The volume per atom of Rb2Te (antifluorite) as we varied the strain along [001] under uniaxial stress

We wanted to find the strain along [001] under uniaxial stress at which Rb2Te (antifluorite) had a volume per atom of 51.79 Å³, give or take 0.03 Å³. For that we ran r2SCAN in VASP. Only the settings -3, -2, -1 and 0 % are admissible for the calculations.

Our first try was at 0 %, which came out at 52.23 Å³.

Since stretching a crystal usually gives it more volume, and our value was too high, we went to -2 % next. It came out at 51.80 Å³. That was within the tolerance, so we stopped there.